We look among 8 crystals that contain gallium for one with an elastic constant C33 of 138.99 GPa, within 6.00 GPa. The candidates are calculated one after the other with MACE-MPA-0, using MACE 0.3.16.

Previous calculations provide the mean nearest-neighbour distance of each candidate, and the table below gathers them together.

\begin{tabular}{lrr}
\hline
candidate & structure & mean nearest-neighbour distance (Å) \\
\hline
GaAs & wurtzite & 2.49 \\
GaBO3 & R-3c & 1.51 \\
GaIn3As4 & P3m1 & 2.61 \\
AlGa4InAs6 & P3m1 & 2.50 \\
Al2GaInS6 & P-6m2 & 2.46 \\
MgAl3GaCdO8 & R3m & 1.96 \\
AlGa5SbAs5 & P3m1 & 2.50 \\
GaAu2 & P6\_3/mmc & 2.74 \\
\hline
\end{tabular}

The choice is guided by earlier results for crystals that contain gallium, in which those with a larger mean nearest-neighbour distance mostly have a lower elastic constant C33.

We start with MgAl3GaCdO8. Its elastic constant C33 is 326.36 GPa.

That is too high, so the next candidate is a crystal with a larger mean nearest-neighbour distance: GaAu2, whose mean nearest-neighbour distance is 2.74 Å. It gives 121.64 GPa.

From the last two results, a straight line suggests a mean nearest-neighbour distance of about 2.67 Å. The remaining candidate closest to this is GaIn3As4 (2.61 Å), giving 108.79 GPa.

The result for GaIn3As4 runs against the expected tendency and moves away from the target. Other things besides mean nearest-neighbour distance must play a part, so the search continues. Since the value falls short of the target, the next candidate should have a smaller mean nearest-neighbour distance. This is Al2GaInS6, at 2.46 Å, which yields 134.56 GPa.

Since this agrees with 138.99 GPa, the crystal sought has been found, after four runs.